Target: volume per atom of Ta2C (CdI2 type) equal to 13.473 Å³ (tolerance 0.020 Å³). Varied: pressure. Method: PBEsol, VASP. Calculations are available only at 0, 3, 6 and 9 GPa.

Starting value: 13.632 Å³ at 0 GPa. Value so far: too high. Physically, pressure lowers the volume per atom. The search therefore moves to 6 GPa, with the result 13.349 Å³.

A linear estimate based on the last two runs gives 3.4 GPa. The closest available setting is 3 GPa. It yields 13.487 Å³. This is within the tolerance, and the search ends.